Here it is shown how one of 12 crystals that contain platinum can be found with a Debye temperature within 5.0 K of 207.3 K. Each calculation is made with SevenNet-0 in SevenNet and covers a single candidate.

Before the search is started, the known values of volume per atom for the candidates are listed, taken from earlier calculations.

| candidate | structure | volume per atom (Å³) |
|---|---|---|
| CoPt3Si4 | P2_1/m | 14.55 |
| Ni2PdPt | I4/mmm | 13.35 |
| Fe3Co2Pt | P4/mmm | 12.18 |
| MnFeNiPt | P2/m | 12.09 |
| Co2PtSi6 | P-3m1 | 13.98 |
| NiPtSiGe | Pmn2_1 | 14.52 |
| PdPt7Si7Ge | Pm | 15.61 |
| Al3CuPt | P3m1 | 15.70 |
| FeNiPt2 | P4/mmm | 13.57 |
| CoNi2Pt | Pmm2 | 12.16 |
| Hf2NiPtGe2 | R3m | 18.15 |
| Co6PdPt | P4/mmm | 12.11 |

For crystals that contain platinum, the volume per atom and the Debye temperature have mostly moved in opposite directions in earlier results: a larger volume per atom went with a lower Debye temperature. The next candidate is chosen on this basis. The calculation is first made for Fe3Co2Pt, giving 332.4 K. This result is too high, so a crystal with a larger volume per atom is chosen next: Al3CuPt, whose volume per atom is 15.70 Å³. It gives 262.6 K. A larger volume per atom should bring the value down, so Hf2NiPtGe2 is chosen, with 18.15 Å³. Its result is 208.1 K. With 208.1 K, the result for Hf2NiPtGe2 lies within the tolerance, so the search is finished.